Which of 11 crystals of space group I-42d has an elastic constant C44 of 95.30 GPa, within 2.00 GPa? To find out, I calculated the elastic constant C44 for one candidate at a time. I used PET-OMAD-S in UPET.

We begin with known values. The following table gives the volume per atom of each candidate from earlier calculations.

| candidate | volume per atom (Å³) |
|---|---|
| BSi2Sb | 18.152 |
| LiGaS2 | 19.684 |
| Ga2AsP | 21.348 |
| LiGaTe2 | 29.301 |
| BSi2As | 16.081 |
| LiInTe2 | 32.393 |
| LiGaSe2 | 23.007 |
| CuInS2 | 20.767 |
| GeO2 | 16.132 |
| Y2CdS4 | 23.514 |
| ZnBi2S4 | 25.354 |

We use a trend to guide the search. For crystals of space group I-42d, earlier results link a larger volume per atom to a lower elastic constant C44 in most cases. The search begins with LiInTe2. Its elastic constant C44 is 16.00 GPa. Since the value is too low, the search moves to a smaller volume per atom. The next candidate is GeO2, with 16.132 Å³. It gives 26.03 GPa. The last result is below the target. So I looked for a smaller volume per atom. BSi2As has a volume per atom of 16.081 Å³ and gives 95.24 GPa. The target is met by BSi2As, with 95.24 GPa. It took three runs to get there.